Using PBEsol in VASP, we search for the strain along [001] under uniaxial stress that gives Al2GaInSb4 (Cm) a uniaxial stress of −0.734 GPa, within a tolerance of 0.070 GPa. In this set of calculations, runs are possible at -1, -0.5, +0.5 and +1 % and nowhere in between.

Our first calculation is at +1 %, and it gives 0.719 GPa. We are too high at the moment. Recall that more stretching needs more tensile stress. Following that, we try +0.5 % next, which gives 0.360 GPa. From a linear estimate, the target should lie near −1.02 %. The closest setting available is −1 %, giving −0.721 GPa. This lands close enough to −0.734 GPa, and we stop.